The task is to find the pressure at which La3Al2FeO9 (P4/mmm) has a volume per atom of 10.716 Å³, to within 0.030 Å³. Calculations with PBEsol, performed in GPAW, provide the answer. The setup permits calculations at 0, 4, 8 and 12 GPa, and no other values can be chosen.

The first run, at 0 GPa, gives 10.904 Å³. Because the current value is too high and pressure lowers the volume per atom, the setting is moved accordingly. The run at 4 GPa gives 10.704 Å³. This agrees with the target of 10.716 Å³ within the tolerance, which concludes the search after two runs.